We look for a crystal among 12 crystals of three elements whose band gap is 1.318 eV, to within 0.100 eV. Each candidate is calculated in turn with MS0, using VASP 6.6.1. The geometries were taken from an earlier relaxation with r2SCAN+D3(BJ).

Known values of the mean atomic mass for the candidates are collected in this table.

| candidate | structure | mean atomic mass (u) |
|---|---|---|
| HfTeSe | P2_1/m | 128.4 |
| HfPtS4 | P-3m1 | 83.6 |
| Te6H2C7 | P-1 | 56.8 |
| ZnGe2H6 | P2_1/c | 24.1 |
| TiTeSe | P2_1/m | 84.8 |
| ZnSi2H6 | P2_1/c | 14.2 |
| SnTeSe | P2_1/m | 108.4 |
| HfSnS4 | P-3m1 | 70.9 |
| H2Se6C7 | P-1 | 37.3 |
| H2C7S6 | P-1 | 18.6 |
| ZnH6C2 | P2_1/c | 10.6 |
| ZrHfS4 | P-3m1 | 66.3 |

In earlier results for crystals of three elements, crystals with a higher mean atomic mass were mostly found to have a smaller band gap. This is taken into account when selecting the next candidate. We start with ZnGe2H6, which gives 2.946 eV. Since the value is too high, the next candidate is ZrHfS4, with a higher mean atomic mass of 66.3 u. Its result is 1.250 eV. This crystal is the one sought, and the search ends with two runs in total.